**Tuning the lattice parameter b of Si (C2/m) through the share of Si replaced by Ge**

The aim is to find the share of Si replaced by Ge at which Si (C2/m) has a lattice parameter b of 3.9820 Å, to within 0.0080 Å. Each run uses Tersoff in LAMMPS 22 Jul 2025. Only the settings 0, 37.5, 62.5, 75 and 100 % can be computed.

Starting at 0 %, the calculation returns 3.8851 Å. A value too low at the extreme setting leaves settings on one side only. Of these, 62.5 % comes next. Its result is 3.9824 Å. This is within the tolerance, and the search ends. An interpolation between the runs places the exact value of 3.9820 Å near 62.2 %.